In this protocol the strain along [100] under uniaxial stress is varied until the volume per atom of BPO4 (I-4), calculated with MACE-MPA-0 in MACE, matches 11.130 Å³ within 0.008 Å³. Within the present set of calculations, the setting can take only the values -0.5, 0, +0.5 and +1 %, and values in between are not accessible.

The search opens with a run at 0 %, which gives 11.071 Å³.

As the current result is too low and stretching a crystal usually gives it more volume, the search continues on the side this indicates, with +0.5 %. That run gives 11.126 Å³.

The result therefore agrees with the target of 11.130 Å³ within the tolerance, and no further runs are needed.